The target was a longitudinal speed of sound of 7.3 km/s, within 0.2 km/s, and the candidates were 13 crystals of two elements. I calculated them one at a time with PBEsol in VASP 6.6.1. For every candidate the mean atomic mass was already available, as listed below.

| candidate | structure | mean atomic mass (u) |
|---|---|---|
| TaAl3 | P4/mmm | 65.47 |
| Al2Ru | I4/mmm | 51.68 |
| MgAu | CsCl type | 110.64 |
| AlAg | R-3m | 67.43 |
| SnSe2 | Pbca | 92.22 |
| Ag2Te | Cmce | 114.45 |
| YPd3 | Cu3Au type | 102.04 |
| InSb | Cmcm | 118.29 |
| Al2Ru | Fddd | 51.68 |
| ScAg4 | I4/m | 95.29 |
| ZrIn3 | Cu3Au type | 108.92 |
| Ti3Sb | Pm-3n | 66.34 |
| HfN | zinc blende | 96.25 |

Among crystals of two elements, earlier results showed mean atomic mass and longitudinal speed of sound mostly moving in opposite directions: a higher mean atomic mass usually meant a lower longitudinal speed of sound. This guided the choice.

I started with InSb, which gave 3.2 km/s. That was too low, so I took a crystal with a lower mean atomic mass next: Al2Ru (I4/mmm), with a mean atomic mass of 51.68 u. It gave 7.5 km/s. That was within the tolerance of the target, so this crystal was the one I was looking for.